This record follows a search for the biaxial strain in the (100) plane that brings the density of GaPt6Pb (P4/mmm) to 18.107 g/cm³, within 0.006 g/cm³. All runs used PET-OMat-S in UPET. Results can be looked up for the settings 0, +0.5, +1 and +1.5 %, but not for any intermediate setting.

Starting at 0 %, we obtain 18.235 g/cm³. We know that stretching a crystal usually lowers its density. With the value too high, the next run uses +1 % and gives 18.150 g/cm³.

From a linear estimate based on the last two runs, the target should lie at about +1.51 %. Running at +1.5 %, the closest available setting, gives 18.110 g/cm³. The run at +1.5 % gives 18.110 g/cm³ and meets the target of 18.107 g/cm³. In total we needed three runs.